Target: shear modulus of 21.8 GPa for NaF (rock salt), within 0.7 GPa. Setting to vary: share of Na replaced by K. Calculations with PBEsol in Quantum ESPRESSO. We can compute at 0, 25, 50, 75 and 100 % and at no other settings.

First run at 0 %: 31.5 GPa.

The first run used the setting at one end of the range. Its value was too high. Only settings on one side are left, so 25 % is next. It gives 25.3 GPa.

By a straight line through the last two points, the target lies at about 39 %. The run at 50 %, the closest setting available, gives 22.0 GPa.

This meets the target of 21.8 GPa. Done after three runs.